Finding a target longitudinal speed of sound among crystals that contain indium

The goal is a longitudinal speed of sound of 4.31 km/s, with a tolerance of 0.20 km/s. We go through 16 crystals that contain indium one at a time and calculate the longitudinal speed of sound with PET-OMat-S in UPET 0.3.1.

We already know the mean atomic mass of each candidate. The values follow.

```
candidate,mean atomic mass (u)
AlIn3Ag4Se8 (C2),90
InAgSe2 (R-3m),95
Al7In2Ni6 (R3),51
Mg14ZnIn (Amm2),33
Ga2InSb3 (Imm2),103
Al3InSb3As (R3m),79
NbV2In (Ama2),77
In2CuAuSn6 (C2),120
YAl2InN4 (Pm),39
YSc2In3N6 (Cm),51
InAs (zinc blende),95
InAgAu (half-Heusler),140
GaIn3N4 (Pm),59
Ga3InSb4 (P3m1),101
Sc2Al2InN5 (C2/c),33
Ga3In2As5 (C2),81
```

For crystals that contain indium, earlier results indicate that the mean atomic mass and the longitudinal speed of sound mostly move in opposite directions. The search therefore picks candidates by their mean atomic mass.

First, we calculate InAgSe2 and obtain 3.47 km/s.

Too low, so we turn to NbV2In, whose mean atomic mass of 77 u is lower. It gives 4.83 km/s.

The last two results suggest, by a linear estimate, a mean atomic mass of about 84 u, so the next candidate is Ga3In2As5 (81 u). Its result is 4.29 km/s.

The search therefore ends with this crystal as the one sought.